Task: find the pressure at which Al3NiPt (P3m1) has a volume per atom of 13.47 Å³, within 0.06 Å³. The runs use PBEsol in VASP 6.6.1. We can run the calculation at 0, 4, 8, 12 and 16 GPa only.

At 0 GPa, the first run gives 14.74 Å³. The result is too high. Recall that pressure lowers the volume per atom. We therefore try 8 GPa and get 14.05 Å³. From the last two runs, a straight line puts the target at about 14.7 GPa. The nearest setting is 16 GPa. There we get 13.50 Å³. The result is close enough to 13.47 Å³. The search ends after three runs.